The aim is a crystal with a transverse speed of sound of 1.5 km/s, within 0.1 km/s, chosen from 16 crystals of four elements. Candidates are calculated one by one with PET-OMAD-S in UPET 0.3.1. From earlier calculations I already know the mean nearest-neighbour distance of each candidate:

| candidate | structure | mean nearest-neighbour distance (Å) |
|---|---|---|
| Y6ScGaN8 | C2/m | 2.3363 |
| ZnH4SN2 | P2_1 | 1.3260 |
| Zr2Nb2CN3 | P4mm | 2.1898 |
| Al2InAsP2 | Imm2 | 2.4220 |
| Zn4Te2SeS | Amm2 | 2.4454 |
| In5Bi2AsP2 | Cm | 2.6325 |
| Bi3SbTe3Se3 | Cm | 2.9308 |
| Ca2Mg3CdSb4 | Cm | 2.9103 |
| ZrHf2TaN4 | R-3m | 2.2208 |
| SiGeSn2N4 | Pmc2_1 | 1.9029 |
| Zn4TeSe2S | Amm2 | 2.4046 |
| Ga4In3As5N2 | R3m | 2.2950 |
| YScIn4N6 | Cm | 2.1331 |
| Sc2GaInN4 | R-3m | 2.2121 |
| B4SbAs2P | Pmm2 | 2.0301 |
| Ta2VMoC2 | P3m1 | 2.1135 |

Earlier results for crystals of four elements show that those with a larger mean nearest-neighbour distance mostly have a lower transverse speed of sound. I use this to guide my choice. I start with B4SbAs2P, whose transverse speed of sound comes out at 4.4 km/s. Too high, then. I move to Bi3SbTe3Se3, whose mean nearest-neighbour distance is larger at 2.9308 Å, and get 1.5 km/s. With 1.5 km/s, Bi3SbTe3Se3 meets the target. I needed two runs to get there.